Exercise: searching crystals of space group R32 for a wanted band gap

Which crystal has a band gap of 5.71 eV, within 0.20 eV? There are 14 crystals of space group R32 to choose from. We calculate the band gap for one at a time, with r2SCAN in VASP. Before these calculations, the structures had been relaxed with PBEsol. The table lists the known mean atomic mass of each candidate.

```
candidate	mean atomic mass (u)
AlGaO3	28.94
RbLiNb2S6	47.06
Ta2WN3	97.96
KLiBi2O6	56.00
Cr3Pt2W3	137.21
AlInSe3	75.74
LuAl2BO6	33.57
LuAlO3	49.99
HgGeO3	64.24
Al3GaO6	24.67
NaLiTa2Se6	86.57
ScAl2InO6	30.97
BaHfTi2O6	50.75
SrZrGa2O6	41.43
```

Earlier results for crystals of space group R32 show that those with a higher mean atomic mass mostly have a smaller band gap. We use this to choose the next candidate.

Start with KLiBi2O6. Its band gap is 0.37 eV. Too low. We move to a lower mean atomic mass and choose Al3GaO6 (24.67 u). This gives 5.71 eV. This is the crystal sought. We found it after two runs.